## Matching a wanted density in MgZnSn2O6 (R3) by changing the biaxial strain in the (0001) plane

I search for the biaxial strain in the (0001) plane that gives MgZnSn2O6 (R3) a density of 6.15 g/cm³, within 0.02 g/cm³. The runs use PBEsol in VASP 6.6.1. Keep in mind that the setup allows -2.4, -1.2, 0, +1.2 and +2.4 % and nothing else.

I start at +1.2 % and get 6.08 g/cm³. At this point the result is too low, and stretching a crystal usually lowers its density. That points to 0 %, and the run there gives 6.16 g/cm³. It falls within the tolerance, which ends the search after two runs. Interpolating between the runs, exactly 6.15 g/cm³ would come at about +0.15 %.